Problem: among 12 crystals that contain sulfur, find one with a density within 0.100 g/cm³ of 5.773 g/cm³. Method: rev-vdW-DF2, in VASP, calculating one candidate after another.

For each candidate, the mean atomic mass is known in advance. It is listed here.

```
candidate,mean atomic mass (u)
ZrWS4 (P-6m2),67.22
BiSbSe2S (Cm),104.15
MoS2 (CdI2 type),53.36
ReMoSe3S (P3m1),91.86
NbSn3Se3S5 (P3m1),70.52
Re2WS6 (P-6m2),83.18
TiTeS (P3m1),69.18
BiSbS2I2 (Pmn2_1),108.11
Ni2SeS (P4mm),57.10
Nb3MoSe6S2 (P3m1),76.05
In4Se3S (P1),91.03
Hf2Sn2Se3S5 (Pm),82.63
```

We can be guided by a trend seen before in crystals that contain sulfur: those with a higher mean atomic mass mostly have a higher density.

1. We start with NbSn3Se3S5. The calculation gives 5.191 g/cm³.
2. The value falls short, which points to a crystal with a higher mean atomic mass. For Hf2Sn2Se3S5 (mean atomic mass 82.63 u) the calculation yields 5.720 g/cm³.

We have found the crystal we were looking for, which ends the search.